Here we have 11 crystals of four elements, and we want the one whose mean nearest-neighbour distance is 2.2148 Å, within 0.0400 Å. We'll compute mean nearest-neighbour distance candidate by candidate with SevenNet-l3i5 in SevenNet 0.13.0. The table below gives the mean atomic mass for all candidates, known in advance.

| candidate | structure | mean atomic mass (u) |
|---|---|---|
| BaAl2B2O7 | R32 | 27.1 |
| ZrTa2Nb3N6 | Amm2 | 68.0 |
| Al4GaIn3O12 | R3 | 35.7 |
| Y4MgScOs2 | R-3m | 100.7 |
| Na2TaNbO6 | P4/mmm | 41.6 |
| YScGaN3 | Cm | 40.9 |
| Na2Sb2S3O3 | R3 | 43.4 |
| Si3Ge2CN8 | Pm | 25.3 |
| LaYSc2O6 | I-42m | 41.4 |
| Si2GeSn3N8 | C2 | 42.6 |
| Zn4Te2SeS | P4/mmm | 78.5 |

For crystals of four elements, a higher mean atomic mass has mostly gone with a larger mean nearest-neighbour distance in earlier results, so that's a useful guide here.

We start with Al4GaIn3O12, and its mean nearest-neighbour distance comes out at 1.9379 Å. Too low. Next is Na2Sb2S3O3, whose mean atomic mass is higher at 43.4 u, and it gives 2.2241 Å. That matches the target of 2.2148 Å within the tolerance, so this crystal is the one we wanted.